Matching a desired formation energy within a set of crystals that contain zirconium

This search goes through 12 crystals that contain zirconium to find one with a formation energy of -0.486 eV/atom within 0.100 eV/atom. The calculations use MACE-MPA-0 in MACE, one crystal at a time.

The following table lists the mean nearest-neighbour distance of each candidate, taken from earlier calculations.

| candidate | structure | mean nearest-neighbour distance (Å) |
|---|---|---|
| ZrGa2 | Cmcm | 2.762 |
| CaZrSi2 | Amm2 | 2.642 |
| ZrHfSiO6 | P3m1 | 2.010 |
| ZrHfTi2N4 | P2/m | 2.165 |
| Ca2ZrTiO6 | Pmm2 | 2.010 |
| Sr2ZrTiO6 | P4/mmm | 2.168 |
| ZrTiSe3S | Amm2 | 2.525 |
| ZrNbSiC | R3m | 2.369 |
| Sr2ZrRuO6 | P4/mmm | 2.182 |
| ZrC2O6 | C222 | 1.450 |
| ZrHf2Nb2N5 | Imm2 | 2.216 |
| ZrTiCr2N4 | Pmm2 | 2.068 |

In earlier results for crystals that contain zirconium, crystals with a larger mean nearest-neighbour distance were mostly found to have a higher formation energy. This is taken into account when selecting the next candidate. Starting with ZrTiSe3S, we obtain a formation energy of -1.125 eV/atom. To bring the value up, we go to a larger mean nearest-neighbour distance. The candidate ZrGa2, at 2.762 Å, gives -0.516 eV/atom. This crystal therefore meets the requirement, which completes the search.